# Hf2SiSnO8 (I-4m2): setting the electronic permittivity by biaxial strain in the (100) plane

At which biaxial strain in the (100) plane does the electronic permittivity of Hf2SiSnO8 (I-4m2) reach 4.437, within 0.004? We answer this with PBEsol calculations in the unnamed code. Runs are restricted to 0, +1.5, +3 and +4.5 %, and no other settings can be requested.

The first run, at 0 %, gives 4.378.

+1.5 % is tried next and gives 4.409. It was the only direction left, because the first run used an extreme setting and its value was too low.

A straight line through the last two runs reaches the target at about +2.9 %. The nearest available setting is +3 %, which gives 4.439.

This meets the target of 4.437 within tolerance, and the search ends after three runs in total.

The runs discussed on this page are summarised in the table below, in the order they were made.

```
strain (%)  electronic relative permittivity
0                                      4.378
1.5                                    4.409
3                                      4.439
```